Adjusting biaxial strain in the (001) plane to reach a target volume per atom in YSc4N5 (Immm)

Calculations at the PBEsol level in VASP 6.6.1 are used here to find at which biaxial strain in the (001) plane the volume per atom of YSc4N5 (Immm) equals 12.11 Å³, within 0.03 Å³. Runs are possible only at the following settings: -1.6, -0.8, 0, +0.8 and +1.6 %.

At +0.8 %, the first result is 11.98 Å³. The value so far is too low. Because stretching a crystal usually gives it more volume, the next run uses +1.6 %, which gives 12.12 Å³. Here the result falls within the tolerance around the target 12.11 Å³, and the search ends. By interpolation, the value would be exactly 12.11 Å³ at about +1.543 %.